Which of 14 point defects in crystals that contain bismuth has a change in volume per atom of −1.40 %, within 0.08 %? To find out, the change in volume per atom is calculated with PBE+D3(BJ) in Quantum ESPRESSO 7.5, one candidate at a time. The table below gathers the distance to the site's neighbours of each candidate, taken from earlier calculations.

```
candidate,crystal structure,defect,mean distance to neighbours (Å)
Bi2Se3,R-3m,"4.76% Cl, −1% biaxial strain in the (0001) plane",2.93
BiSb3Te3Se3,R3m,"As-doped, cell of 30 atoms",2.79
Bi2TeSe2,R-3m,12.5% As,2.87
Bi4Te3,R-3m,16.7% P,2.94
BiSb3Te5S,R3m,"As-doped, cell of 40 atoms",2.78
BiI,C2/m,"Br-doped, cell of 24 atoms",2.94
Bi2Sb2Se3S3,Pm,16.7% P,2.67
Bi3Te2Se,P3m1,12.5% S,2.81
Bi2TeSe,P3m1,"Cl-doped, cell of 36 atoms",3.20
BiSbTe2Se,R3m,14.3% As,2.96
Bi2Te2Se,R-3m,"14.3% Sb, −1% biaxial strain in the (0001) plane",3.11
BiSb3Se6,R3m,4.17% Br,2.98
Bi2Te3,R-3m,12.5% Pb,3.19
BiSBr,Pnma,12.5% Pb,2.91
```

For point defects in crystals that contain bismuth, previous calculations show that those with a larger distance to the site's neighbours usually also have a larger change in volume per atom, and the search makes use of this trend.

To start with, Bi3Te2Se with 12.5% S is calculated and gives −0.52 %. Being too high, the result points towards a smaller distance to the site's neighbours, so As-doped BiSb3Te5S is tried next. Its distance to the site's neighbours is 2.78 Å, and it yields −1.44 %. With that, the target of −1.40 % is met within the tolerance, and the search has found its crystal after two runs.